Search among crystals that contain cadmium for a target maximum zone-centre phonon frequency without LO shift

For 13 crystals that contain cadmium, the question is which one has a maximum zone-centre phonon frequency without LO shift of 543 cm⁻¹ within 20 cm⁻¹. Runs use PBE with VASP 6.6.1, one crystal at a time. The mean atomic mass is already known for each candidate:

| candidate | structure | mean atomic mass (u) |
|---|---|---|
| Li6CdO4 | P4_2/nmc | 19.8 |
| Cd3Hg2Te4Se | I-4m2 | 132.8 |
| MgCdC2O6 | R-3 | 25.7 |
| CdS | rock salt | 72.2 |
| Zn2Cd2SeS3 | Pm | 66.3 |
| CdHgTeS | P-4m2 | 118.2 |
| Mg2ZnCdO4 | P4/mmm | 36.3 |
| CdRh2Pb3 | Fmm2 | 156.6 |
| Mg2Cd2TeSe3 | Pmm2 | 79.7 |
| ZnCd4TeSe4 | R3m | 95.9 |
| ZnCd3N | Pm-3m | 83.3 |
| Cd2HgSe2S | I-4m2 | 102.6 |
| BaCd3Te4 | Pm-3m | 123.1 |

The candidates are crystals that contain cadmium. Earlier results for crystals that contain cadmium indicate that a higher mean atomic mass mostly comes with a lower maximum zone-centre phonon frequency without LO shift, and this guides which candidate is tried.

1. The search begins with CdRh2Pb3, whose maximum zone-centre phonon frequency without LO shift comes out at 174 cm⁻¹.
2. The next candidate, CdHgTeS, has a lower mean atomic mass of 118.2 u and gives 232 cm⁻¹.
3. Below target, so a lower mean atomic mass is needed. Mg2Cd2TeSe3, at 79.7 u, gives 274 cm⁻¹.
4. Too low: the search moves to a lower mean atomic mass, choosing Mg2ZnCdO4 (36.3 u). The result is 543 cm⁻¹.

The search stops here, since this crystal meets the target. Total: four runs.